The question was at which pressure the lattice parameter c of LuAuGe (P6_3mc) reached 6.734 Å, within 0.020 Å. It was answered with MACE-MPA-0 calculations in MACE. Runs were available for 0, 4, 8 and 12 GPa, and only for these.

The first run, at 0 GPa, gave 7.149 Å. The value so far was too high. Because pressure usually shortens the lattice parameters, the next run used 8 GPa, which gave 6.824 Å. A linear estimate from the last two runs put the target at about 10.2 GPa. The run was made at 12 GPa, the closest setting available, and gave 6.732 Å. Since this met the target within the tolerance, the search was complete after three runs.